Using biaxial strain in the (001) plane to adjust the volume per atom of YScIn2N4 (Pm)

For YScIn2N4 (Pm), the volume per atom depends on the biaxial strain in the (001) plane. We look for the setting that gives 12.963 Å³, within 0.040 Å³, using PBEsol in VASP. Runs can only be made at -1.5, 0, +1.5 and +3 %.

Our first run is at +3 %. It yields 13.211 Å³. Here the result is too high. Since stretching a crystal usually gives it more volume, we can tell where to look rather than guess. The next run uses 0 %, and it yields 12.667 Å³.

A linear estimate from the last two runs puts the target at about +1.6 %. The closest setting we can use is +1.5 %, and it gives 12.939 Å³. That value is near enough to the target, so we stop after three runs.